The aim is a band gap of 2.14 eV (tolerance 0.01 eV) for AlAs (wurtzite), to be reached by varying the thickness of a film with (10-10) faces. Calculations use LAK in VASP 6.6.1. Before the calculations, each crystal structure was relaxed with r2SCAN. No setting other than 3.5, 6.9, 10.4 and 13.9 Å can be sampled.

At 10.4 Å, the initial calculation yields 2.12 eV.

Too low, but a single point leaves the direction open, so a second run follows at 13.9 Å. It yields 2.05 eV.

The wrong direction was taken, so the next run lies on the other side, at 6.9 Å. It gives 2.14 eV.

This value falls inside the tolerance, which concludes the search.